The thickness of a film with (010) faces is sought at which LiPbIO (C2/m) has a minimum direct gap of 2.972 eV, to within 0.020 eV. The minimum direct gap is calculated with r2SCAN+rVV10 using VASP 6.6.1. The geometries used here had been relaxed with PBE. Runs can be performed at 4.1, 6.1, 8.1 and 10.1 Å, and at no other setting.

Run 1 is made at 4.1 Å and gives 3.463 eV. The first run used the extreme setting at one end of the available range, and its value was already too high. Only settings on one side of it could therefore bring the value down, and the next run used 6.1 Å, which gave 3.200 eV. The last change moved toward the target but fell short, so the next run is at 8.1 Å, further in the same direction. It gives 3.092 eV. The result approached the target without reaching it. The next run, at 10.1 Å, continues in that direction and gives 2.979 eV. This meets the target within the tolerance. In total, four runs were needed.